A wanted mean nearest-neighbour distance among crystals of space group P3m1

Target: a mean nearest-neighbour distance of 1.9450 Å, within 0.0200 Å. Candidates: 11 crystals of space group P3m1. I calculate them one by one with PBEsol, in VASP 6.6.1.

The mean atomic mass of each candidate is already known:

| candidate | mean atomic mass (u) |
|---|---|
| Al2Ga6As7N | 63.17 |
| Co2Ni2GeSn | 71.10 |
| TiNb3Co8 | 66.50 |
| HfNb5Ge3C3 | 74.75 |
| Al2GaIn3N6 | 46.02 |
| Ga3InAs4 | 77.96 |
| TaSi3Ge3C | 61.89 |
| Ta3Nb3CN2 | 95.73 |
| Hf3Nb3Al2C4 | 76.35 |
| YInO3 | 50.34 |
| GaAs2N3 | 43.60 |

Among crystals of space group P3m1, a higher mean atomic mass has mostly gone with a larger mean nearest-neighbour distance in earlier results. This guides my choice.

I start with Ga3InAs4. Its mean nearest-neighbour distance comes out at 2.4760 Å.

That is above the target. Next is GaAs2N3, with a lower mean atomic mass of 43.60 u. Result: 1.9401 Å.

This crystal meets the target. Done after two runs.